**Screening crystals that contain magnesium for a target value of longitudinal speed of sound**

The task is to find one of 13 crystals that contain magnesium whose longitudinal speed of sound is 5.24 km/s, within 0.20 km/s. The longitudinal speed of sound is obtained from calculations with PET-MAD-S 1.6+D3(BJ) in UPET 0.3.1, made for a single candidate at a time. The mean nearest-neighbour distance of each candidate is already known from earlier calculations and is listed in the following table.

```
candidate     structure  mean nearest-neighbour distance (Å)
Mg3CdSeS3          P3m1                                2.459
MgZnHgS3           P3m1                                2.406
Mg2Cd2TeSeS2         Pm                                2.527
MgCdHgS3           P3m1                                2.492
Mg2Zn3SeS4          R3m                                2.364
MgScS2I           I-4m2                                2.552
MgSn2Br6          P-31m                                2.756
MgS           rock salt                                2.588
Mg2GeSnN4            Pc                                1.960
Mg4TeSeS2            Pm                                2.496
MgZnSe2           P-6m2                                2.510
MgGeN2             P3m1                                1.867
MgPb2Br6          P-31m                                2.773
```

Earlier results for crystals that contain magnesium show that those with a larger mean nearest-neighbour distance mostly have a lower longitudinal speed of sound. This guides the choice among the candidates.

We begin with Mg4TeSeS2, for which the calculation gives 4.94 km/s. As the last result is too low, we move to Mg3CdSeS3, whose mean nearest-neighbour distance is smaller at 2.459 Å, and obtain 5.12 km/s. This is the crystal that was sought, and the search ends here.